## Using pressure to steer Li2Fe3TeO8 (P6_3mc) toward a chosen lattice parameter c

Target: a lattice parameter c of 9.88 Å for Li2Fe3TeO8 (P6_3mc), with a tolerance of 0.01 Å. The setting to vary is the pressure, and the calculations use SevenNet-0 in SevenNet 0.13.0. We can only run the calculations at 0, 1.5, 3 and 4.5 GPa.

First setting: 1.5 GPa. Result: 9.80 Å.

Our value is too low, and pressure usually shortens the lattice parameters. The search therefore moves to 0 GPa, where we get 9.88 Å.

The run at 0 GPa gives 9.88 Å, which meets the target of 9.88 Å. The search ends here after two runs.